Which strain along [0001] under uniaxial stress brings the mean nearest-neighbour distance of ZrHf2CN2 (P-3m1) to 2.284 Å, within 0.001 Å? The answer is sought with PBEsol in VASP 6.6.1. Calculations are available only at the following settings: 0, +1, +2 and +3 %.

At 0 %, the result is 2.274 Å.

So far the result is too low. It is known that stretching a crystal usually moves its atoms apart. The search therefore continues with +2 % and obtains 2.281 Å.

A straight line through the last two runs reaches the target at about +2.9 %. The nearest available setting is +3 %, which gives 2.284 Å.

Here the result meets the tolerance, and the search ends.